Calculations with LDA in CP2K are used to find the share of As replaced by P at which the density of states near the Fermi level of CoNiAs2 (Pmma) equals 0.59 states/eV per atom to within 0.01 states/eV per atom. Only the settings 0, 25, 50, 75 and 100 % were available for the runs.

A first run is made at 50 % and gives 0.57 states/eV per atom. One run does not reveal in which direction a higher value lies, so a second run is made at 75 %. The result is 0.55 states/eV per atom. A straight line through the last two runs reaches the target at about 25 %. The nearest available setting is 25 %, and it gives 0.59 states/eV per atom. This is within the tolerance, so the search ends here.